# Picking one of the crystals that contain cadmium to match an effective electron mass

Calculations with r2SCAN in GPAW 26.7.0, done one candidate at a time, were used to find which of 8 crystals that contain cadmium has an effective electron mass of 0.171 mₑ, within 0.005 mₑ.

The band gap of each candidate is known from earlier calculations:

| candidate | structure | band gap (eV) |
|---|---|---|
| Na2CdSiS4 | I-42m | 2.308 |
| Mg2ZnCd5O8 | Pm | 0.623 |
| MgZnCd2O4 | Cmc2_1 | 0.997 |
| KCdF3 | cubic perovskite | 3.752 |
| Cd3HgS4 | Cm | 1.086 |
| Li2CdSnS4 | Pmn2_1 | 2.472 |
| CsCdBr2Cl | P4/mmm | 1.643 |
| GaCdS2Cl | P2/m | 1.153 |

For crystals that contain cadmium, previous results show a trend: larger band gap, mostly larger effective electron mass. The choice of candidates follows it.

KCdF3 first: 0.469 mₑ. The result is too high. MgZnCd2O4, whose band gap is 0.997 eV and so smaller, gives 0.196 mₑ. A linear estimate through the last two runs gives about 0.745 eV in band gap. The closest candidate not yet run is Mg2ZnCd5O8, at 0.623 eV. It gives 0.169 mₑ. This crystal meets the target within the tolerance. Total: three runs.